### Density among crystals of space group R3m that contain selenium

Which of 13 crystals of space group R3m that contain selenium has a density of 7.6 g/cm³, within 0.1 g/cm³? The density is calculated with PBEsol in Quantum ESPRESSO 7.5, one candidate at a time.

Each candidate's mean atomic mass is known beforehand and is given here.

| candidate | mean atomic mass (u) |
|---|---|
| Cd5Te4Se | 115 |
| Zn2CdHgSe4 | 95 |
| MgHgSe2 | 96 |
| Pb7Se3S4 | 130 |
| MgCd3SeS3 | 67 |
| ZnCdSe2 | 84 |
| GeSn3Te3Se | 111 |
| Pb5Te2Se2S | 148 |
| NaSbSeO | 60 |
| Zn3BeSeS3 | 48 |
| ZnHgSe2 | 106 |
| AlAgSe2 | 73 |
| MgZn4Se5 | 68 |

The choice is guided by earlier results for crystals of space group R3m that contain selenium, in which a higher mean atomic mass mostly coincides with a higher density.

Starting with Zn3BeSeS3, the result is 4.2 g/cm³.

The result falls short of the target. The next candidate therefore has a higher mean atomic mass: Pb7Se3S4 (130 u), which gives 8.0 g/cm³.

From a straight line through the two latest results, the target corresponds to a mean atomic mass of roughly 121 u. Among the remaining crystals, Cd5Te4Se (115 u) is closest. Its result is 5.8 g/cm³.

After three runs, the search was closed without finding the sought crystal. The results indicate that a match requires mean atomic mass from 115 u to 130 u. None of the candidates not yet computed lies within these bounds. The best result was 8.0 g/cm³, obtained for Pb7Se3S4.